**Searching crystals of three elements for a target maximum zone-centre phonon frequency without LO shift**

We look for a crystal among 15 crystals of three elements with a maximum zone-centre phonon frequency without LO shift of 366.9 cm⁻¹. A result within 20.0 cm⁻¹ counts. Each candidate is calculated on its own with PBEsol in the unnamed code. The table below lists the bulk modulus of each candidate. These values come from earlier calculations.

| candidate | structure | bulk modulus (GPa) |
|---|---|---|
| NbAl5Ni2 | I4/mmm | 145.50 |
| In4SbP3 | R3m | 58.09 |
| CdSn4Se5 | I4/m | 55.19 |
| Mg4VO5 | I4/m | 166.36 |
| Cu4AgSn | F-43m | 130.75 |
| InCu4Ag | F-43m | 129.97 |
| TiWSi4 | F222 | 187.79 |
| Cs2SeBr6 | Fm-3m | 11.62 |
| GaIn2Sb3 | P3m1 | 44.98 |
| HfTi2N3 | I4/mmm | 281.88 |
| Ta2CuW | P4/mmm | 224.65 |
| In3BiS6 | P2_1/m | 31.17 |
| TiWN | P4/nmm | 256.53 |
| Ta2WN3 | P-6 | 334.80 |
| ZnGeN2 | R3m | 163.13 |

Among crystals of three elements, a higher bulk modulus mostly goes with a higher maximum zone-centre phonon frequency without LO shift. This is known from earlier results. It guided my choice. The search begins with In3BiS6. Its maximum zone-centre phonon frequency without LO shift is 332.9 cm⁻¹. The value is too low, so the next crystal needs a higher bulk modulus. We try GaIn2Sb3 (44.98 GPa) and get 203.6 cm⁻¹. GaIn2Sb3 did not behave as expected. Its result is further from the target. This shows that bulk modulus is not the only factor. We keep searching. Since the result is too low, we look for a higher bulk modulus. InCu4Ag has 129.97 GPa. Its result is 319.2 cm⁻¹. A linear estimate from the last two results gives a bulk modulus of about 165.04 GPa. Mg4VO5 is the closest of the remaining candidates, with 166.36 GPa. It gives 537.7 cm⁻¹. From the last two results, a straight line suggests a bulk modulus near 137.91 GPa. We take Cu4AgSn, whose bulk modulus is 130.75 GPa. The result is 318.6 cm⁻¹. A straight line through the last two results puts the target at a bulk modulus of about 138.60 GPa. Of the crystals left, NbAl5Ni2 comes closest, at 145.50 GPa. It gives 372.5 cm⁻¹. This is within the tolerance of the target. So this is the crystal we were looking for.